The task is to find, among 9 crystals that contain silicon, one with a minimum direct gap of 1.841 eV, to within 0.100 eV. Each candidate is calculated separately with TPSS in VASP. The crystal structures were relaxed beforehand with PBE, a different method from the one used for the values here. The mean atomic mass of each candidate is already known and is listed in the table below.

| candidate | structure | mean atomic mass (u) |
|---|---|---|
| ZnSiP2 | I-42d | 39 |
| SiSnS4 | P2 | 46 |
| Si14GeSn | P-4m2 | 37 |
| SiO2 | C222_1 | 20 |
| SnSiO4 | P2 | 35 |
| Hf2Si3C5 | P3m1 | 50 |
| TiSiC2 | P6_3mc | 25 |
| Si2P2O | Cmc2_1 | 27 |
| Si3N4 | I-43d | 20 |

Earlier data on crystals that contain silicon show a tendency that helps here. Those with a higher mean atomic mass mostly have a smaller minimum direct gap, and the next candidate is chosen accordingly.

We begin with Hf2Si3C5. Its minimum direct gap comes out as 1.140 eV. The value is too low. A lower mean atomic mass should help, so SiSnS4 (46 u) is next. Its result is 1.741 eV. This is close enough to 1.841 eV, so this crystal is the answer to the search.